Here we search 13 crystals that contain yttrium for a Young's modulus of 289.3 GPa, allowing 10.0 GPa either way. Every calculation is a PET-OMat-S run in UPET 0.3.1, made for one candidate before moving on. We begin with the formation energy of each candidate, known from previous calculations and set out below.

| candidate | formation energy (eV/atom) |
|---|---|
| KYAl2Au2 (Cm) | -0.357 |
| LiY2MgNi (Cmmm) | -0.195 |
| YAl8Co4 (I4/mmm) | -0.520 |
| YSc2N3 (P2_1/m) | -1.864 |
| YCdPt (I4mm) | -0.761 |
| YAl2GaN4 (P3m1) | -1.088 |
| LuY2Cd3 (P-3m1) | -0.346 |
| YScGa2N4 (P2/m) | -0.875 |
| YSc2AlN4 (Cmmm) | -1.619 |
| YInN2 (P3m1) | -0.766 |
| Y2Sc3In3N8 (Pm) | -1.039 |
| YScAl3N5 (Cm) | -1.345 |
| YMgAuPb (F-43m) | -0.548 |

Previous results for crystals that contain yttrium suggest that a higher formation energy generally accompanies a lower Young's modulus. The choice of candidate is guided by this.

Take Y2Sc3In3N8 first. Its calculated Young's modulus is 257.7 GPa. Too low, so a lower formation energy is wanted. We take YAl2GaN4 (-1.088 eV/atom), which yields 100.6 GPa. Against expectation, YAl2GaN4 moves us away from the target, so the formation energy alone cannot guide the choice. We go on. Since the value is too low, we choose YSc2AlN4, with a lower formation energy of -1.619 eV/atom, and obtain 294.9 GPa. That matches the target of 289.3 GPa, so this crystal is the one sought.